**The biaxial strain in the plane normal to [111] needed for a given energy above the undeformed crystal of BaZrO3 (cubic perovskite)**

For BaZrO3 (cubic perovskite), the task is to find the biaxial strain in the plane normal to [111] at which the energy above the undeformed crystal comes to 16 meV/atom, give or take 1 meV/atom. The runs were done with PBE in the unnamed plane-wave code. One thing to be aware of is that the setting cannot be varied freely. Runs are possible at +0.5, +1, +1.5, +2 and +2.5 % and at no other values.

I started at +0.5 %, which gives 1 meV/atom. The current result is too low, and the energy rises as the crystal is deformed further. Putting those two together, the next setting to try was +1 %. It gave 3 meV/atom.

The direction was right and the step too small, so the next run goes further, to +2 %, with the result 10 meV/atom. Moving in the same direction was correct but did not go far enough. At +2.5 %, further along, the value is 16 meV/atom. This result is within the tolerance, which ends the search.